To find the number of layers for which the minimum direct gap of SnO (Pmn2_1) is 2.33 eV (within 0.04 eV), I ran a series of PBE+D3(BJ) calculations in VASP. Only 1, 2, 3 and 4 layers can be used as settings.

Starting at 4 layers, I obtain 2.02 eV.

The value from the first run, taken at an end of the range, was too low. The settings left to try all lie on the same side of it. Of these, 2 layers is next, with a result of 2.32 eV.

That is close enough to the target of 2.33 eV, and no further runs were needed.